The question is which of 8 nitrogen-doped crystals that contain sulfur has a change in volume per atom of -0.94 %, within 0.10 %. The change in volume per atom is calculated with PET-MAD-S 1.6 in UPET, one candidate at a time. The following table gives, for each candidate, the distance to the site's neighbours obtained in earlier calculations.

```
candidate,crystal structure,defect,mean distance to neighbours (Å)
ZnS,wurtzite,"N-doped, cell of 36 atoms",1.9488
Zn6TeSe3S2,P2,"N-doped, cell of 24 atoms",1.9776
NbS,NiAs type,"N-doped, cell of 36 atoms",2.2775
Ba2Ag2CS,P-6m2,"N-doped, cell of 24 atoms",2.8991
In2CS,P3m1,"N-doped, cell of 36 atoms",2.2512
Sn4Se5S3,Cm,"N-doped, cell of 24 atoms",2.1367
ZnCd3SeS3,Pmm2,"N-doped, cell of 32 atoms",2.1056
Pb2SeS,Pmmn,"N-doped, cell of 32 atoms",2.8405
```

For nitrogen-doped crystals that contain sulfur, earlier results show that a larger distance to the site's neighbours mostly goes with a larger change in volume per atom, and this guides the choice.

The first candidate is N-doped Zn6TeSe3S2, with a change in volume per atom of -5.05 %. The result is too low, which points to a larger distance to the site's neighbours. The next candidate is therefore N-doped Pb2SeS, with a distance to the site's neighbours of 2.8405 Å, and it gives -1.00 %. This is the crystal in question, and no further candidates need be examined.